Finding the strain along [111] under uniaxial stress at which BeTe (zinc blende) reaches a target phonon-limited electron mobility at 300 K

In this protocol the strain along [111] under uniaxial stress is varied until the phonon-limited electron mobility at 300 K of BeTe (zinc blende), calculated with PBEsol in Quantum ESPRESSO, matches 442.60 cm²/(V s) within 2.00 cm²/(V s). For the mobility, the bands were fitted to HSE06 in VASP, and the electron–phonon couplings come from a GGA in Quantum ESPRESSO. Only the settings -1, -0.5, 0, +0.5 and +1 % are admissible in the runs, which means that the search proceeds over these values alone.

We begin at -1 %, where the calculation yields 465.50 cm²/(V s).

With the first run placed at the outermost setting and its result above the target, every remaining candidate lies on one side. The next step is -0.5 %, and it gives 459.68 cm²/(V s).

Fitting a straight line to the last two results suggests a setting of about +0.97 %. The run at +1 %, which is closest to this estimate, gives 424.26 cm²/(V s).

The linear estimate from the last two runs places the target at roughly +0.22 %, so the next run is made at 0 %, the nearest setting available. It gives 458.60 cm²/(V s).

From a straight line through the last two points, the target should lie at about +0.47 %. The closest setting that can be used is +0.5 %, which yields 442.28 cm²/(V s).

With this value inside the tolerance, the search is complete after five runs.